**Screening films with (001) faces for a specified ionisation energy**

Among 13 films with (001) faces, a crystal is sought with an ionisation energy of 5.198 eV, within a tolerance of 0.200 eV. The ionisation energy of each candidate is calculated in turn with LDA, using CP2K. The structures used here are those obtained from a previous relaxation with r2SCAN. Previous calculations supply the following values of the band gap for the candidates.

| candidate | crystal structure | film | band gap (eV) |
|---|---|---|---|
| Cs2Se(001) | Pnma | 5.3 Å | 1.15 |
| SiGe(001) | C2/c | 4.8 Å, H-capped | 1.87 |
| NaIO4(001) | I4_1/a | 8.5 Å | 2.52 |
| Na4ZnCdS4(001) | I222 | 5.4 Å | 1.93 |
| AgBr(001) | rock salt | 14.2 Å | 0.50 |
| CaTiO3(001) | Pnma | 10.7 Å | 2.58 |
| GeO2(001) | rutile | 5.8 Å | 2.28 |
| KNaTe(001) | Pnma | 4.6 Å | 1.89 |
| CaSe(001) | rock salt | 11.8 Å | 2.11 |
| CaMoO4(001) | I4_1/a | 11.3 Å | 3.25 |
| Na3SbS4(001) | I-43m | 7.1 Å | 2.03 |
| TiO2(001) | C2/m | 6.3 Å | 2.41 |
| Ga2O3(001) | C2/m | 22.6 Å | 1.05 |

For films with (001) faces, earlier results suggest that a larger band gap usually accompanies a higher ionisation energy, and the candidates are chosen with this in mind.

For TiO2(001), the first candidate, the calculation yields 7.219 eV. Since the value exceeds the target, the next candidate should have a smaller band gap. The choice falls on KNaTe(001) (1.89 eV), which gives 3.457 eV. A straight line through the preceding two results meets the target at a band gap of approximately 2.13 eV. The candidate closest to this is CaSe(001), with 2.11 eV, and it yields 5.094 eV. Accordingly, this is the crystal that was looked for, and no further candidates need be examined.